## RbErO2 (R-3m): finding the biaxial strain in the (001) plane that gives the wanted volume per atom

At what biaxial strain in the (001) plane does the volume per atom of RbErO2 (R-3m) reach 17.29 Å³, within 0.04 Å³? We answer this with PBE calculations in the unnamed plane-wave code. The calculations can be done at -1, 0, +1 and +2 %. No other settings are available.

The first run, at +1 %, gives 17.54 Å³. With the value too high, we look to what we know: stretching a crystal usually gives it more volume. This points to -1 %, which gives 17.00 Å³. A straight line through the last two runs reaches the target at about +0.1 %. The nearest available setting is 0 %. It gives 17.27 Å³. That falls within the tolerance. We are done after three runs.